## MgZnO2 (Cm): matching a target band gap by varying the pressure

We searched for the pressure that gave MgZnO2 (Cm) a band gap of 2.53 eV, within 0.01 eV. The calculations used r2SCAN in VASP. We could run the calculations at 0, 2, 4 and 6 GPa and at no other settings.

At 0 GPa, the first run gave 2.50 eV.

The first run had used the setting at one end of the range. Its result was too low. Only settings on one side were left. The next was 4 GPa. It gave 2.58 eV.

Fitting a straight line to the last two points gave about 1.5 GPa. At 2 GPa, the nearest available setting, the value was 2.54 eV.

This was within the tolerance. The search stopped.